The question is which strain along a shortest lattice vector under uniaxial stress brings the minimum direct gap of VReS4 (single layer) to 1.27 eV, within 0.01 eV. It is answered with revPBE in FLEUR. The structures used here come from an earlier relaxation with PBE. The data set covers 0, +1.5, +3 and +4.5 % and no other settings.

First run: at 0 %, 1.33 eV.

The first run used a setting at one end of the range. Its result was too high. Only settings on one side are left. The next run uses +1.5 % and gives 1.27 eV. The result is within the tolerance, so no further run is needed.